There are 11 candidates, all silicon-doped crystals. The goal is a substitution energy of 1.6 eV, with a tolerance of 0.1 eV. Calculations use PET-OMAD-S in UPET 0.3.1, one crystal at a time. The table lists the change in volume per atom for each candidate. The values come from earlier calculations.

```
candidate,crystal structure,defect,change in volume (%)
Al4B3As6N,Cm,"Si-doped, cell of 42 atoms",2.311
Al3Ga2InP6,Pm,"Si-doped, cell of 24 atoms",-0.796
Al5GaAs6,Pmm2,"Si-doped, cell of 24 atoms",0.338
HfTiGa4,I-4m2,"Si-doped, cell of 24 atoms",-0.536
Ti4AlAsC2,P-6m2,"Si-doped, cell of 32 atoms",-1.121
KCu4As2,R-3m,"Si-doped, cell of 28 atoms",-0.315
CdPt5As,P4/mmm,"Si-doped, cell of 28 atoms",-0.836
Al2PN,R3m,"Si-doped, cell of 28 atoms",-0.141
MgAl2Cu,Cmcm,"Si-doped, cell of 32 atoms",-0.716
LiBe2GePb,P4/nmm,"Si-doped, cell of 30 atoms",-0.920
IrO2,P4_2/mnm,"Si-doped, cell of 24 atoms",-2.832
```

Earlier results cover silicon-doped crystals. In these, the substitution energy is mostly higher where the change in volume per atom is larger. The search uses this as a guide. Candidate one is Si-doped KCu4As2. Result: 0.5 eV. This undershoots. The search turns to Si-doped Al5GaAs6, whose change in volume per atom is larger at 0.338 %. The result is 1.5 eV. This crystal fits the requirement. No further candidates are needed.